## Bi2Te3 (R-3m): strain along [11-20] under uniaxial stress required for a target uniaxial stress

For Bi2Te3 (R-3m), the aim is a uniaxial stress of 0.68 GPa, within 0.10 GPa, by adjusting the strain along [11-20] under uniaxial stress. Each run is calculated with rVV10 in the unnamed code. No settings other than -3, -1.5, +1.5 and +3 % were accessible to the calculations.

A first calculation at -1.5 % gives -0.68 GPa. It is known that more stretching needs more tensile stress. As the current value is too low, the next run uses +3 % and gives 1.24 GPa. A linear estimate from the last two runs puts the target near +1.7 %. The closest setting available is +1.5 %, which gives 0.64 GPa. This is close enough to the target, and three runs suffice.